**Matching a wanted Young's modulus within crystals that contain nickel**

We search 12 crystals that contain nickel for a Young's modulus of 170.75 GPa, within 6.00 GPa, calculating one candidate at a time with MACE-MPA-0 in MACE 0.3.16. Known from earlier work, the volume per atom of each candidate is shown below.

| candidate | volume per atom (Å³) |
|---|---|
| CoNiRuGe6 (C2/m) | 16.084 |
| MnZn2Al2Ni3 (P4mm) | 12.418 |
| Ni2Pd4GeSn2 (Pm) | 15.948 |
| NiRuSiGe (P1) | 12.921 |
| HfV2NiSi4 (Pm) | 13.705 |
| Hf2MnNi (P4/mmm) | 15.855 |
| Mn2Co3Ni3 (P-4m2) | 11.403 |
| AlNiRu (Cmcm) | 12.919 |
| Ni3Pd (Imm2) | 12.170 |
| HfNb2NiSi4 (Pm) | 14.979 |
| CrNi3 (Pmmn) | 11.122 |
| Ni7PtSi8 (Cm) | 12.533 |

For crystals that contain nickel, previous calculations show a trend: as the volume per atom rises, the Young's modulus mostly falls. A larger volume per atom therefore suggests a lower Young's modulus.

Starting with Ni3Pd, we obtain a Young's modulus of 202.92 GPa.

To lower the result, we choose NiRuSiGe, whose volume per atom of 12.921 Å³ is larger. The calculation gives 194.51 GPa.

Based on a straight line through the last two values, the target lies at a volume per atom of approximately 15.043 Å³. The closest candidate not yet calculated is HfNb2NiSi4, at 14.979 Å³, and its result is 192.28 GPa.

Too high. The next candidate should have a larger volume per atom, so we take Hf2MnNi (15.855 Å³). Its result is 167.35 GPa.

With a value this close to the target of 170.75 GPa, this crystal is the answer, found after four runs.